Problem: at which pressure does the transverse speed of sound of NiSi2 (fluorite) reach 3.367 km/s, within 0.006 km/s? Calculations with PBEsol in VASP answer this. Results can be obtained for 0, 4, 8, 12 and 16 GPa, and for no other settings.

To begin, 0 GPa is tried, giving 3.272 km/s. Result of the first run: too low, at an extreme setting. That leaves the settings on one side only. Next: 8 GPa, which gives 3.340 km/s.

Drawing a straight line through the last two results puts the target at about 11.2 GPa, so 12 GPa is run next and gives 3.370 km/s. Here the result meets the target of 3.367 km/s within the tolerance, and the search is finished.

Listed below, in order of execution, are the runs described so far.

```
pressure (GPa),transverse speed of sound (km/s)
0,3.272
8,3.340
12,3.370
```